Finding the share of Mg replaced by Hg that gives MgCdSeS (P3m1) the right lattice parameter a

The question is which share of Mg replaced by Hg gives MgCdSeS (P3m1) a lattice parameter a of 4.303 Å, within a tolerance of 0.006 Å. Each step is a calculation with PET-OMat-S, carried out in UPET. Because runs can only be performed at 0, 25, 50, 75 and 100 %, the question comes down to choosing among these settings.

Starting at 50 %, the calculation returns 4.269 Å. Since the value is too low and the direction is not yet known, a second run is made at 25 %. It yields 4.248 Å. Fitting a straight line to the last two points puts the target near 90 %. At 100 %, the nearest setting available, the result is 4.318 Å. A linear estimate from the last two runs points to roughly 84 %, so the next run uses the nearest available setting, 75 %, and yields 4.290 Å. The search closes without a match. The target of 4.303 Å lies between the results for 75 % and 100 %, two adjacent settings, but both miss by more than the tolerance allows. Of the pair, 75 % comes nearest with 4.290 Å. Interpolating linearly between them puts the target at about 87 %.